The aim is to identify, among 9 crystals that contain zirconium, a crystal whose band gap is 0.235 eV within 0.020 eV. Calculations with PBE+D3(BJ) in the unnamed code are performed on one candidate at a time. The table below lists the mean nearest-neighbour distance of every candidate, taken from earlier calculations.

```
candidate         mean nearest-neighbour distance (Å)
ZrSnN2Cl2 (Pmm2)                                 2.28
ZrHf2S6 (P-3m1)                                  2.55
ZrPtSe2S2 (P2/m)                                 2.50
ZrHfS4 (C2/m)                                    2.54
Zr2Te3Se (P-3m1)                                 2.83
ZrHf2Se4S2 (Cm)                                  2.60
ZrHf2Se6 (C2/m)                                  2.67
ZrHf2Se5S (P3m1)                                 2.65
ZrHf2Se6 (P-3m1)                                 2.67
```

Earlier results for crystals that contain zirconium show that those with a larger mean nearest-neighbour distance mostly have a smaller band gap, and this tendency guides the choice of candidates.

The initial candidate, Zr2Te3Se, gives a value of 0.000 eV. Since the value falls short of the target, the search turns to a crystal with a smaller mean nearest-neighbour distance, namely ZrHf2Se6 (C2/m) (2.67 Å). The result is 0.171 eV. According to a straight line through the two most recent results, the target corresponds to a mean nearest-neighbour distance of about 2.61 Å. The candidate closest to this value is ZrHf2Se4S2, with 2.60 Å, and it produces 0.343 eV. A straight line through the last two results places the target at a mean nearest-neighbour distance of about 2.64 Å. Among the remaining candidates, ZrHf2Se5S comes nearest, with 2.65 Å, and gives 0.228 eV. This crystal is therefore the one sought, and the search concludes.